At which biaxial strain in the (001) plane does the volume per atom of RhIr (P4/mmm) reach 13.71 Å³, within 0.03 Å³? Calculations with PET-OMAD-S in UPET 0.3.1 are used to answer this question. Calculations are available only at the following settings: -2.25, -1.5, -0.75 and 0 %.

An initial run is made at 0 %, and it gives 13.77 Å³. It is well established that stretching a crystal usually gives it more volume. As the current result was too high, the setting -1.5 % was the sensible next choice, and it returned 13.51 Å³. As the target lies between the outcomes at -1.5 % and 0 %, the following calculation is placed at -0.75 %, and it returns 13.64 Å³. No setting met the target. The results at -0.75 % and 0 %, which are neighbouring settings, bracket 13.71 Å³, yet neither lies within the tolerance. The closer of the two is 0 %, at 13.77 Å³, and a straight-line interpolation between them reaches the target near -0.35 %.